### Films that contain cadmium with a chosen surface energy

Using VASP 6.6.1 with r2SCAN, the surface energy is calculated for one of 12 films that contain cadmium after another, until one comes within 0.020 J/m² of 0.793 J/m².

The table below lists the mean nearest-neighbour distance of each candidate, taken from earlier calculations.

```
candidate          crystal structure    film  mean nearest-neighbour distance (Å)
CdZnS2(110)                    I-42d   6.0 Å                               2.3253
CdCl2(001)                      Pnnm   7.8 Å                               2.5233
Ga4CdSb4S(11-20)                 R3m   6.4 Å                               2.5612
Cd2SeS(11-20)                   R-3m   5.9 Å                               2.7134
CdHgS2(100)                   Pmn2_1   4.2 Å                               2.4607
HgCdTe2(11-20)                   R3m   7.0 Å                               2.7931
CdCu2GeSe4(100)                I-42m  11.5 Å                               2.3751
CdPbTeSe(11-20)                  R3m   6.4 Å                               2.7605
CdP2(010)                     Pna2_1   8.2 Å                               2.3128
Cd3Se2S(100)                   I-4m2   6.5 Å                               2.5583
MgZn3Cd2S6(10-10)               P31m  11.7 Å                               2.3452
ZnCdO2(11-20)                   P3m1   6.8 Å                               1.9710
```

Among films that contain cadmium, a larger mean nearest-neighbour distance has mostly gone with a lower surface energy in earlier results. That is a useful guide for picking the next candidate.

First up is Ga4CdSb4S(11-20), with a result of 0.542 J/m². To bring the value up, a crystal with a smaller mean nearest-neighbour distance is needed. CdP2(010), with a mean nearest-neighbour distance of 2.3128 Å, gives 0.795 J/m². This is the crystal that was being looked for, so the search ends here.